### Biaxial strain in the (001) plane as a control on the band gap of Y2O3 (Ia-3)

The aim here is to find the biaxial strain in the (001) plane at which Y2O3 (Ia-3) attains a band gap of 4.07 eV, to within 0.01 eV. The band gap is computed with PBEsol in CP2K 2026.2. Before these calculations, the crystal structures had been relaxed with r2SCAN. It should be kept in mind that the calculations were restricted to -1.2, 0, +1.2 and +2.4 %.

At 0 %, the initial run returns 4.04 eV. The value is too low, but with only one point the direction is unclear. A run at +2.4 % gives 3.86 eV. Since the value moved in the wrong direction, we turn to −1.2 %, on the opposite side, which gives 4.07 eV. The value falls within the tolerance, and the search stops here, having used three runs.